## A step-by-step search among crystals that contain indium for a target mean nearest-neighbour distance

In this example we search among 11 crystals that contain indium. The goal is a mean nearest-neighbour distance of 2.282 Å, within 0.020 Å. We run r2SCAN calculations in VASP, one candidate after another.

Here are the candidates with their mean atomic mass. These values are known in advance.

```
candidate           mean atomic mass (u)
Al2In4Sb5As (P3m1)                   100
Na2InSn (F-43m)                       70
In4PN3 (Pm)                           67
InCoSn2 (P-6m2)                      103
YScIn2N4 (C2/m)                       52
Lu2ScInN4 (I-4m2)                     71
GaInSe2 (I222)                        86
Ga3InAsP3 (Cm)                        61
La2InAu2Ge (P3m1)                    143
Al3In2P4N (R3m)                       45
Ga2InP3 (Cm)                          58
```

For crystals that contain indium, a higher mean atomic mass mostly goes with a larger mean nearest-neighbour distance. Earlier results show this. It helps us pick the next candidate.

Our first choice is Na2InSn. For it we obtain 3.236 Å. This result is too high. So we pick a crystal with a lower mean atomic mass. We choose Al3In2P4N, whose mean atomic mass is 45 u. It gives 2.281 Å. This crystal fits. The search is over.